**Searching crystals that contain tantalum for a wanted formation energy**

The search runs over 8 crystals that contain tantalum. The target formation energy is -0.254 eV/atom, within 0.010 eV/atom. One candidate at a time gets a PBE calculation in Quantum ESPRESSO.

We start from what earlier calculations give us. That is the mean nearest-neighbour distance of every candidate, listed below.

```json
[
  {"candidate": "TiTaCo2", "structure": "P4/mmm", "mean nearest-neighbour distance (Å)": 2.56},
  {"candidate": "Ta2W2CN3", "structure": "P3m1", "mean nearest-neighbour distance (Å)": 2.18},
  {"candidate": "Ta2NbP3", "structure": "P-6", "mean nearest-neighbour distance (Å)": 2.44},
  {"candidate": "TaW2Si6", "structure": "C2/m", "mean nearest-neighbour distance (Å)": 2.64},
  {"candidate": "TaCo", "structure": "CsCl type", "mean nearest-neighbour distance (Å)": 2.66},
  {"candidate": "TaVN2", "structure": "P31m", "mean nearest-neighbour distance (Å)": 2.02},
  {"candidate": "TaRuN2", "structure": "P3m1", "mean nearest-neighbour distance (Å)": 1.98},
  {"candidate": "TaNb2Co8Mo", "structure": "P-4m2", "mean nearest-neighbour distance (Å)": 2.49}
]
```

Among crystals that contain tantalum, earlier results link the two properties. A larger mean nearest-neighbour distance mostly comes with a higher formation energy. That guides the next choice.

1. The first candidate is Ta2W2CN3. Its formation energy comes out at -0.442 eV/atom.
2. The result is too low, so the next mean nearest-neighbour distance should be larger. Ta2NbP3 has 2.44 Å. It gives -0.410 eV/atom.
3. The value is below the target. Next comes a crystal with a larger mean nearest-neighbour distance: TiTaCo2, at 2.56 Å. Its result is -0.257 eV/atom.

This is close enough to -0.254 eV/atom. So this crystal is the one we wanted.